# Screening crystals that contain silicon for a target density

This search covers 12 crystals that contain silicon, and the aim is a density of 6.7 g/cm³ within 0.1 g/cm³. Candidates are calculated one by one with SevenNet-l3i5 in SevenNet. The following table gives the mean atomic mass of each candidate, which is already known.

| candidate | mean atomic mass (u) |
|---|---|
| VAlSi2S2 (P4mm) | 33.04 |
| Ga6Si2B (P-62m) | 53.92 |
| CoNiSi (Pnma) | 48.57 |
| CoNi4Si10 (I4/mmm) | 38.30 |
| Hf2TiMoSi4 (Pm) | 76.64 |
| Co2NiSi6 (Immm) | 38.34 |
| ZrHfCoNi3Si4 (P2) | 61.71 |
| Cd3SiO (Pm-3m) | 76.26 |
| HfIn2SiO7 (Cm) | 49.84 |
| Si3C (Pm) | 24.07 |
| SiGe2PbO8 (Pmmm) | 42.38 |
| SiGe4SnPb2 (Amm2) | 106.46 |

Guiding the choice is a trend seen in earlier results for crystals that contain silicon, where a higher mean atomic mass mostly goes with a higher density. A first calculation, for ZrHfCoNi3Si4, yields a density of 7.5 g/cm³. The value lies above the target, so the search turns to a lower mean atomic mass and takes CoNiSi, at 48.57 u. This gives 7.5 g/cm³. Since the result is above the target, the next candidate has a lower mean atomic mass. The choice is CoNi4Si10 (38.30 u), which gives 4.8 g/cm³. A straight line through the last two results puts the target at a mean atomic mass of about 45.53 u. Of those left, SiGe2PbO8 comes nearest (42.38 u), and it gives 6.7 g/cm³. With this result, the crystal sought has been found.